Screening crystals that contain lanthanum for a target minimum optical phonon frequency

We search 8 crystals that contain lanthanum for one with a minimum optical phonon frequency of 57.9 cm⁻¹ within 4.0 cm⁻¹, calculating minimum optical phonon frequency with LDA in CP2K 2026.2 for one candidate at a time. The bulk modulus of the candidates, known from previous calculations, is listed below.

```
candidate,structure,bulk modulus (GPa)
CsLaTe2,R-3m,30.89
LaAlO3,cubic perovskite,218.28
La2SnPbO6,R-3,99.38
LaB6,Pm-3m,185.26
LaAlGa,P-6m2,73.39
La2GeBr2,R-3m,29.37
LaYGeI2,R3m,27.50
LaYS3,P3m1,72.64
```

For crystals that contain lanthanum, a higher minimum optical phonon frequency is mostly found together with a higher bulk modulus, according to earlier results. Candidates are chosen accordingly. The first calculation, for LaAlO3, yields 170.0 cm⁻¹. Since the result is too high, the next candidate has a lower bulk modulus. LaYS3, with 72.64 GPa, gives 87.3 cm⁻¹. This is above the target, so the next candidate has a lower bulk modulus: CsLaTe2, with a bulk modulus of 30.89 GPa. It gives 56.9 cm⁻¹. This crystal meets the criterion. The search ends after three runs.